Among 16 crystals that contain lithium, we look for a band gap of 0.8 eV, within 0.2 eV. One candidate at a time, vdW-DF-C09 calculations in SIESTA give the band gap.

We start from the volume per atom of each candidate, which earlier calculations provide. These values appear in the table below.

<table>
<tr><th>candidate</th><th>structure</th><th>volume per atom (Å³)</th></tr>
<tr><td>Li3Sb</td><td>Fm-3m</td><td>17.56</td></tr>
<tr><td>LiBiS2</td><td>P4/mmm</td><td>21.71</td></tr>
<tr><td>Li3In2</td><td>R-3m</td><td>18.84</td></tr>
<tr><td>LiAlO2</td><td>P6_3/mmc</td><td>10.00</td></tr>
<tr><td>LiH2N</td><td>Pccn</td><td>7.31</td></tr>
<tr><td>Li2SiTe3</td><td>Imm2</td><td>29.45</td></tr>
<tr><td>LiSbBr4</td><td>R-3m</td><td>26.50</td></tr>
<tr><td>LiRhO2</td><td>R-3m</td><td>9.40</td></tr>
<tr><td>LiSiNO</td><td>Pca2_1</td><td>9.93</td></tr>
<tr><td>LiAlO2</td><td>R-3m</td><td>8.23</td></tr>
<tr><td>LiCl</td><td>rock salt</td><td>16.61</td></tr>
<tr><td>LiLaBr4</td><td>R-3m</td><td>26.99</td></tr>
<tr><td>LiMg7</td><td>P-6m2</td><td>22.06</td></tr>
<tr><td>LiFeAs2O7</td><td>C2</td><td>11.77</td></tr>
<tr><td>LiLa2Ag3</td><td>R-3m</td><td>22.08</td></tr>
<tr><td>Li2PdH2</td><td>I4/mmm</td><td>9.69</td></tr>
</table>

Earlier results for crystals that contain lithium suggest a rule of thumb. If the volume per atom is larger, the band gap is mostly smaller, and this steers the search.

We start with LiLa2Ag3, which gives 0.0 eV.

Since the value is too low, we try Li3In2, which has a smaller volume per atom (18.84 Å³). It gives 0.0 eV.

We need a higher result, so we take LiCl, with a smaller volume per atom of 16.61 Å³. The calculation gives 6.5 eV.

From the last two points, a straight line gave about 18.57 Å³ for the volume per atom at the target. Li3Sb, with 17.56 Å³, was nearest among those left and gave 0.7 eV.

So this crystal is the one we look for, found after four runs.